Crystals of four elements: looking for a suitable minimum direct gap

Here is the search for a minimum direct gap of 2.45 eV, within 0.10 eV, among 15 crystals of four elements. The minimum direct gap was calculated for one candidate at a time, with AK13 in VASP. I should mention that the crystal structures were relaxed beforehand with r2SCAN, not with the method used here.

We already have the mean atomic mass for all of them, as listed here.

```
candidate	mean atomic mass (u)
ScAl2GaN4 (P2/m)	28.08
AlGa3InN5 (R3m)	42.10
Al2CuAgO4 (P-6m2)	36.17
AlGa3InSb5 (R3m)	95.98
LiAl2AgO4 (P-6m2)	29.10
In4Cu4Se7S (Imm2)	81.15
ScAg2BiS4 (P2/m)	74.74
AlIn2Sb2P (P3m1)	88.52
AlGa3InAs5 (R3m)	72.56
BeAu2SnS4 (I-4)	81.24
Al4Cu4Se7S (Imm2)	59.19
Ca3HfSnO7 (I4mm)	44.12
Al2AgAuO4 (P-6m2)	52.85
ScAl2InN4 (P2/m)	33.72
Al7Sb2As2P3 (R3m)	48.23
```

For crystals of four elements, previous results suggest that where the mean atomic mass is higher, the minimum direct gap is mostly smaller. I let that guide the search. For Al7Sb2As2P3, the first candidate, the minimum direct gap came out as 1.55 eV. That is too low, so the next candidate had a lower mean atomic mass: LiAl2AgO4, at 29.10 u. It gave 3.97 eV. Going by a straight line through the last two results, the target should lie at a mean atomic mass near 41.12 u. I chose AlGa3InN5 (42.10 u), the closest of those not yet tried, and got 1.47 eV. A straight line through the last two results puts the target at a mean atomic mass of about 37.00 u. Of those left, Al2CuAgO4 comes nearest with 36.17 u, and it gave 2.33 eV. Drawing a straight line through the two latest results gives about 35.34 u for the mean atomic mass. ScAl2InN4, at 33.72 u, is the nearest of the remaining crystals, and its result was 2.45 eV. So this is the crystal in question, and the search ended after five runs.